Which of 13 crystals that contain selenium has a minimum direct gap of 1.392 eV, within 0.040 eV? Runs with optB86b-vdW in VASP 6.6.1 test one candidate at a time.

The volume per atom of every candidate is known from earlier calculations:

```json
[
  {"candidate": "Zn3PbTeSe2S (Pm)", "volume per atom (Å³)": 26.7},
  {"candidate": "Sc4Te3Se3 (C2)", "volume per atom (Å³)": 25.8},
  {"candidate": "ZrPtSe2S2 (Pm)", "volume per atom (Å³)": 21.7},
  {"candidate": "SnSeS (P3m1)", "volume per atom (Å³)": 24.6},
  {"candidate": "Sn2Se3S (Pm)", "volume per atom (Å³)": 25.4},
  {"candidate": "SiSeS (P3m1)", "volume per atom (Å³)": 19.9},
  {"candidate": "Al4TeSeS2 (P3m1)", "volume per atom (Å³)": 24.8},
  {"candidate": "Zn2CdSe3 (Imm2)", "volume per atom (Å³)": 24.9},
  {"candidate": "MgCd5Te3Se3 (P3m1)", "volume per atom (Å³)": 31.6},
  {"candidate": "W2TeSe2S (P3m1)", "volume per atom (Å³)": 21.0},
  {"candidate": "K2PdSe2 (Immm)", "volume per atom (Å³)": 26.7},
  {"candidate": "MoSe2 (P6_3/mmc)", "volume per atom (Å³)": 20.5},
  {"candidate": "CdSe (zinc blende)", "volume per atom (Å³)": 29.1}
]
```

Among crystals that contain selenium, a larger volume per atom mostly goes with a smaller minimum direct gap, according to earlier results. We use this to choose the next candidate. Run 1 is for SnSeS. It gives 0.703 eV. Below the target. Next candidate: SiSeS, with a smaller volume per atom of 19.9 Å³. Result: 1.410 eV. This crystal is the one sought. The search ends.